Here, 8 crystals with the zinc-blende structure are candidates, and the task is to find one whose band gap is 3.72 eV, within 0.20 eV. Band gap is calculated for each in turn with G0W0@PBE in VASP. The crystal structures had been relaxed with LDA before these calculations.

Each candidate's mean atomic mass is known beforehand and shown in the table below.

| candidate | mean atomic mass (u) |
|---|---|
| GaSb | 95.7 |
| BSb | 66.3 |
| PbTe | 167.4 |
| AlSb | 74.4 |
| AlN | 20.5 |
| BeSe | 44.0 |
| InP | 72.9 |
| MgO | 20.2 |

Guiding the choice here is a trend from earlier results for crystals with the zinc-blende structure, in which a higher mean atomic mass mostly comes with a smaller band gap.

For the first candidate, AlSb, the result is 1.73 eV.

AlN follows, as its mean atomic mass of 20.5 u is lower and the last result was too low. The result is 4.77 eV.

A straight line through the last two results puts the target at a mean atomic mass of about 39.1 u. Of those left, BeSe comes nearest (44.0 u), and it gives 3.65 eV.

With the target of 3.72 eV met within the tolerance, this crystal is the one that was looked for.